Finding the biaxial strain in the (0001) plane at which MgZnO2 (R-3m) reaches the wanted elastic constant C12

Using PBEsol in Quantum ESPRESSO 7.5, we search for the biaxial strain in the (0001) plane at which the elastic constant C12 of MgZnO2 (R-3m) equals 84.04 GPa within 2.00 GPa. At present, runs can be done only at 0, +1.5, +3 and +4.5 %.

We start at 0 % and obtain 110.61 GPa. Since the first run, at an extreme setting, came out too high, settings on only one side are left. Next: +1.5 %, giving 97.52 GPa. A linear estimate from the last two runs puts the target near +3.0 %. We run at +3 %, the closest available setting, and get 85.40 GPa. That lies within tolerance of the target of 84.04 GPa. The search ends after three runs.